# LuH2 (fluorite): finding the biaxial strain in the (001) plane that gives a chosen minimum optical phonon frequency

At what biaxial strain in the (001) plane does the minimum optical phonon frequency of LuH2 (fluorite) reach 974.54 cm⁻¹, within 2.00 cm⁻¹? Calculations with r2SCAN in the unnamed code answer this question. Calculations can be run only at the settings 0, +0.75, +1.5 and +2.25 %.

The search starts at +1.5 %, where the value is 949.72 cm⁻¹. The result lies below the target. A single run cannot reveal the trend, so the next run is at +2.25 %. The value there is 935.69 cm⁻¹. A straight line through the last two runs reaches the target at about +0.17 %. The nearest available setting is 0 %, and it gives 975.65 cm⁻¹. This value is close enough to the target of 974.54 cm⁻¹. No further run is needed.

The runs discussed so far are summarised in the table below, in the sequence in which they were performed.

```
strain (%)  min. optical phonon at Γ (cm⁻¹)
1.5                                  949.72
2.25                                 935.69
0                                    975.65
```